Search over share of Mo replaced by Fe for the distance to the site's neighbours of Mo (bcc)

Search over share of Mo replaced by Fe for Mo (bcc). Target distance to the site's neighbours: 2.719 Å ± 0.001 Å. Method PBE, program VASP 6.6.1. The grid of settings is fixed at 0, 3.12, 6.25 and 12.5 %, so every run has to use one of these.

The first calculation, at 3.12 %, returns 2.730 Å. The value is above target. To find the direction, a second run at 6.25 % gives 2.719 Å. Close enough to the target of 2.719 Å. Search finished.